Setting biaxial strain in the (001) plane for a target volume per atom in FeW (Cmmm)

This entry seeks the biaxial strain in the (001) plane at which FeW (Cmmm) has a volume per atom of 13.094 Å³. A deviation of 0.040 Å³ is accepted. The runs use PBEsol in VASP 6.6.1. Runs are available only at the following settings: -3.6, -2.4, -1.2 and 0 %.

Run one is at -2.4 %. It gives 12.989 Å³. It is known that stretching a crystal usually gives it more volume. The value reached so far is too low. The next run therefore uses 0 %. Its result is 13.352 Å³. A linear estimate from the last two runs puts the target near -1.7 %. The run is made at -1.2 %, the closest setting. The result is 13.176 Å³. Between -2.4 % and -1.2 % there is no further setting. Their results enclose the target of 13.094 Å³. Each misses the tolerance. The best available result is 13.176 Å³, from -1.2 %. Interpolating linearly gives about -1.7 % for the target.